Which strain along [110] under uniaxial stress gives Ir (fcc) the Drude plasma energy we want

Here's the question. At what strain along [110] under uniaxial stress does the Drude plasma energy of Ir (fcc) reach 10.872 eV, within 0.008 eV? We answer it with r2SCAN calculations in the unnamed plane-wave code. We can't pick any setting we like. We can run at -0.8, 0, +0.8 and +1.6 %, and only there.

Start with 0 %. It comes out at 10.781 eV. That's too low. One run doesn't tell us which way to go. So we try +1.6 % next. It gives 10.722 eV. That moved us away from the target. So next is -0.8 %, on the other side. We get 10.872 eV. Close enough to 10.872 eV. We can stop.